The target is a minimum direct gap of 3.07 eV for ZrHfPb2O6 (I4mm), with a tolerance of 0.01 eV. The setting varied is biaxial strain in the (110) plane. Each run is an r2SCAN+rVV10 calculation in VASP. Structures were relaxed beforehand with r2SCAN. Only -2, -1, 0, +1 and +2 % can be used as settings.

The first run, at +1 %, gives 3.04 eV.

The value is below the target. A second run at 0 % is needed to find the direction. It gives 3.00 eV.

A linear estimate from the last two runs puts the target near +1.7 %. The run is made at +2 %, the closest available setting. The result is 3.07 eV.

This lies close enough to the target of 3.07 eV. The search stops after three runs.

The complete set of runs is tabulated here in sequence.

```
strain (%),minimum direct gap (eV)
1,3.04
0,3.00
2,3.07
```